# Which of the crystals that contain palladium has the wanted mean nearest-neighbour distance

The target is a mean nearest-neighbour distance of 2.7755 Å, within 0.0200 Å. There are 10 crystals that contain palladium to choose from. Candidates are calculated one by one, using r2SCAN in GPAW. For each candidate, the mean atomic mass is known in advance. It is shown below.

```
candidate           mean atomic mass (u)
In2Pd (I4/mmm)                       112
CaPd2P2 (I4/mmm)                      63
Cu3Pd (Cu3Au type)                    74
ZrAlPd2 (Heusler)                     83
LiPd2Si (Heusler)                     62
NiPdIrRuSi8 (P2/m)                    57
PdBiSe (P2_13)                       131
PdPb2 (I4/mcm)                       174
Hf2ZnPd (Heusler)                    132
TiPdSi2 (P4/mmm)                      53
```

For crystals that contain palladium, earlier results link two properties. When the mean atomic mass is higher, the mean nearest-neighbour distance is mostly larger. The search follows this trend.

Start with Hf2ZnPd. The calculation gives 2.8652 Å. That is too high. So the next crystal should have a lower mean atomic mass. The choice is In2Pd, with a mean atomic mass of 112 u. It gives 2.8645 Å. Too high. The next candidate needs a lower mean atomic mass. That is Cu3Pd, at 74 u. Its result is 2.6058 Å. The result is below the target. A crystal with a higher mean atomic mass is needed. ZrAlPd2 has a mean atomic mass of 83 u, and it gives 2.7841 Å. The search ends here. This crystal is the one sought.